# Screening crystals of space group Cm by bulk modulus

Here the task is to find, among 10 crystals of space group Cm, a crystal with a bulk modulus of 71 GPa, within 10 GPa. The bulk modulus is calculated in UPET 0.3.1 with PET-OMat-S, candidate by candidate. The volume per atom of every candidate is known from previous calculations and is collected in the following table.

| candidate | volume per atom (Å³) |
|---|---|
| Al2InB3SbAs5 | 20.3 |
| W5Mo3N8 | 10.2 |
| Si8Ge3Sn | 22.3 |
| AlIn2As2P | 26.3 |
| Si4GePb2C5 | 14.4 |
| Ga3In2Sb4As | 31.1 |
| YZr2Al3Ni3 | 16.7 |
| W2PN3 | 11.2 |
| Y2AlGaP4 | 25.8 |
| Cd6TeSe2S3 | 29.0 |

Previous results for crystals of space group Cm show volume per atom and bulk modulus mostly moving in opposite directions, those with a larger volume per atom having a lower bulk modulus. This guides the selection. First, AlIn2As2P is calculated. Its bulk modulus comes out as 57 GPa. Too low a result calls for a smaller volume per atom. The choice falls on Y2AlGaP4, whose volume per atom is 25.8 Å³, and it gives 43 GPa. The result for Y2AlGaP4 moved away from the target, against the rule of thumb, so the volume per atom is not all that counts. The search goes on. To raise the value, a crystal with a smaller volume per atom is needed. Si8Ge3Sn, with 22.3 Å³, gives 74 GPa. With this result the search is complete after three runs, and this crystal is the one sought.